# MgZn2Te3 (Imm2): solving for the biaxial strain in the (001) plane that yields a given band gap

Goal of this workflow: a band gap of 2.24 eV (within 0.01 eV) for MgZn2Te3 (Imm2), reached by adjusting the biaxial strain in the (001) plane. Each run is an HSE06+D3(BJ)-ATM calculation in the unnamed plane-wave code. The structures used here were relaxed beforehand with r2SCAN. The settings available for a run are 0, +1, +2 and +3 %, and nothing in between.

At 0 %, the first calculation comes out at 2.51 eV. With the first run at the end of the range already too high, every remaining candidate lies on one side. The workflow picks +2 % and obtains 2.33 eV. A linear estimate from the last two runs suggests +3.0 %. The nearest setting on offer is +3 %, and it gives 2.24 eV. Since the value is within the tolerance, the workflow stops at this point.